**A target Debye temperature among crystals that contain hafnium**

Among 10 crystals that contain hafnium, we search for one whose Debye temperature is 425.91 K within 10.00 K. The candidates are calculated one by one with PET-OMAD-S, using UPET 0.3.1. From earlier calculations, the volume per atom of each candidate is already known. The values are listed below.

| candidate | structure | volume per atom (Å³) |
|---|---|---|
| HfPdWSi | Pmmm | 15.60 |
| Zr2Hf2N3 | R3m | 13.23 |
| ScHf3N4 | Pm-3m | 11.27 |
| Hf5NbAl2C4 | P3m1 | 14.68 |
| Hf3Si3N8 | P31c | 13.27 |
| HfV2B6 | R-3m | 8.42 |
| HfNbAlN3 | P-3m1 | 10.15 |
| HfTiNbN3 | P3m1 | 10.42 |
| HfTaN | P4/nmm | 14.15 |
| Hf3TiC4 | Pm-3m | 11.74 |

In crystals that contain hafnium, as earlier results show, the Debye temperature mostly decreases as the volume per atom becomes larger. This served as our guide in the search.

The search begins with HfTaN. Its Debye temperature is 304.85 K.

The result is below the target. We therefore pick Zr2Hf2N3, whose volume per atom is smaller at 13.23 Å³, and obtain 426.55 K.

This is within the tolerance of the target value, so this crystal is the one we wanted and no further candidates need to be checked.